## Density screening of crystals that contain sulfur against a target value

The aim is to find which of 15 crystals that contain sulfur has a density of 3.344 g/cm³, to within 0.200 g/cm³. The density is calculated for one candidate at a time with WC in SIESTA.

Each candidate's mean atomic mass is known beforehand and is given in the table below.

```
candidate   structure  mean atomic mass (u)
MoTeS           F-43m                  85.2
RbLaSn2S6      P4/mmm                  65.4
Zn3Cd2S5          R3m                  58.1
HgSO4           F-43m                  49.4
MgS            P6_3mc                  28.2
RuS2           rutile                  55.1
Ca2SO            Pmma                  32.1
GaInS3             Cc                  56.1
CaCuSO           Cmcm                  37.9
Zn3Hg2SeS4        R3m                  80.5
ZnGe4S5        I4/mmm                  51.6
MgS          wurtzite                  28.2
PbSbS2Br         C2/m                  94.6
Li3AlGa2S6       C2/m                  31.6
W2MoS9           Cmmm                  62.7
```

Earlier results for crystals that contain sulfur show that those with a higher mean atomic mass mostly have a higher density, and this guides the choice of candidates.

MgS (P6_3mc) is taken first, and its density is 2.024 g/cm³. With the value below the target, a candidate with a higher mean atomic mass is needed, and HgSO4 (49.4 u) gives 3.218 g/cm³. This is the crystal that was sought, and the search ends here.